Among 14 crystals of the CsCl type, one with a density of 10.50 g/cm³ (tolerance 0.40 g/cm³) is wanted. Candidates are calculated singly with PBE+SOC in the unnamed plane-wave code. The mean atomic mass of each candidate is already known:

| candidate | mean atomic mass (u) |
|---|---|
| CsBr | 106.41 |
| OsSi | 109.16 |
| KZn | 52.24 |
| SrCd | 100.02 |
| CaIn | 77.45 |
| TlCl | 119.91 |
| RbIr | 138.84 |
| NaIr | 107.61 |
| TlBr | 142.14 |
| AlNi | 42.84 |
| KBr | 59.50 |
| ZrOs | 140.73 |
| CuPd | 84.98 |
| ZnAu | 131.18 |

The choice of candidate follows a trend seen in earlier results for crystals of the CsCl type: a higher mean atomic mass mostly comes with a higher density. First, CaIn is calculated, giving a density of 4.37 g/cm³. Since the value is too low, we choose ZnAu, whose mean atomic mass is higher at 131.18 u. The result is 13.56 g/cm³. A straight line through the last two results puts the target at a mean atomic mass of about 113.29 u. Of the remaining candidates, OsSi comes nearest (109.16 u) and gives 13.97 g/cm³. OsSi goes against the rule of thumb: its result is further from the target, so other factors besides the mean atomic mass matter. Since the value is too high, we choose CuPd, whose mean atomic mass is lower at 84.98 u. The result is 10.30 g/cm³. It is the crystal that was looked for, found after four runs.